For AlWS4 (Cmmm), the shear strain between [100] and [001] is to be found at which the mean nearest-neighbour distance equals 2.341 Å within 0.002 Å. To this end, a series of calculations is performed in the unnamed code with r2SCAN. Runs were possible at 0, +1.8, +3.6 and +5.4 % only, and the discussion below is confined to these settings.

A first run is made at +1.8 %, yielding 2.344 Å.
The value lies above the target. To establish the direction of the dependence, the calculation is repeated at 0 %, where the result is 2.352 Å.
The value moved away from the target, so the next calculation is made on the opposite side, at +3.6 %. It gives 2.336 Å.
The results for the adjacent settings +1.8 % and +3.6 % bracket the target of 2.341 Å, and no setting lies between them. Since neither result is within the tolerance, the search concludes without success. The best available setting is +1.8 %, which gives 2.344 Å, while linear interpolation places the target at about +2.5 %.

The table that follows records each run in turn, from the first to the last.

```
strain (%)  mean nearest-neighbour distance (Å)
1.8                                       2.344
0                                         2.352
3.6                                       2.336
```